### Search over share of Ba replaced by Sr for a target lattice parameter c of Ba4BiSb (I4mm)

For Ba4BiSb (I4mm), the share of Ba replaced by Sr is varied until the lattice parameter c is within 0.0600 Å of 18.5960 Å. All runs use PBEsol in GPAW. Calculations are available only at 0, 25, 50, 75 and 100 %.

Run 1: 75 %, result 18.0514 Å.

The result is too low. A second point at 50 % is needed to establish the direction. It gives 18.2935 Å.

A straight line through the last two runs reaches the target at about 19 %. The nearest available setting is 25 %, which gives 18.5543 Å.

This value meets the target within the tolerance, and the search is finished after three runs.